## The biaxial strain in the (001) plane at which Nb2W2Mo (Cm) reaches a target density

We searched for the biaxial strain in the (001) plane at which the density of Nb2W2Mo (Cm) equals 12.88 g/cm³ to within 0.04 g/cm³. All runs used PBEsol as implemented in GPAW. Runs can be performed at -3, -1.5, 0, +1.5 and +3 %, and at no other setting.

We started at 0 % and obtained 13.32 g/cm³. So far the result is too high. It is known that stretching a crystal usually lowers its density. The search therefore moves to +1.5 %. There the value is 13.11 g/cm³.

The last two runs define a straight line that meets the target at roughly +3.1 %. The nearest setting we could use was +3 %, and it gave 12.89 g/cm³. This meets the tolerance. In total, the search required three runs.